Question: at which pressure does the density of Zr4AlN3 (P6_3/mmc) reach 6.635 g/cm³, within 0.020 g/cm³? Calculations with LDA in SIESTA are used to find out. Calculations are limited to 0, 2.5, 5, 7.5 and 10 GPa.

Run 1, at 0 GPa, yields 6.557 g/cm³. So far the value is too low. Known from physics: pressure raises the density. Next run uses 5 GPa and gives 6.714 g/cm³.

A straight line through the last two runs reaches the target at about 2.5 GPa. The nearest available setting is 2.5 GPa, which gives 6.637 g/cm³. Close enough to 6.635 g/cm³. Stopped after three runs.

All runs described above are listed below in the order they were made.

| pressure (GPa) | density (g/cm³) |
|---|---|
| 0 | 6.557 |
| 5 | 6.714 |
| 2.5 | 6.637 |